At which pressure does the Grüneisen parameter of Sc (hcp) reach 0.877, within 0.010? Calculations with PBEsol in Quantum ESPRESSO 7.5 answer this. Calculations are available only at the following settings: 0, 2, 4 and 6 GPa.

We start at 4 GPa and obtain 0.714. This is too low, and one run does not show which way to go. A second run at 6 GPa gives 0.629.

The last two runs, joined by a straight line, point to about 0.2 GPa. The run at 0 GPa, the nearest setting, gives 0.875. The result is close enough to the target of 0.877, and the search stops here.

The table below lists every run described above, in the order in which it was made.

```
pressure (GPa)  Grüneisen parameter at 300 K
4                                      0.714
6                                      0.629
0                                      0.875
```